To find where the mean nearest-neighbour distance of CoNiMo2Si8 (P2/m) equals 2.3017 Å within 0.0020 Å, we vary the pressure and calculate each setting with PBE in VASP 6.6.1. We compute this quantity only at 0, 4, 8 and 12 GPa.

The first run, at 0 GPa, gives 2.3342 Å. With the current value too high, we turn to 4 GPa, because pressure usually brings the atoms closer together. This run yields 2.3174 Å. From a linear estimate, the target lies at about 7.7 GPa. The nearest setting we can use is 8 GPa, and it yields 2.3023 Å. This result lies within the tolerance, and the search ends.

We summarize all of these runs below, in the order in which they were made.

| pressure (GPa) | mean nearest-neighbour distance (Å) |
|---|---|
| 0 | 2.3342 |
| 4 | 2.3174 |
| 8 | 2.3023 |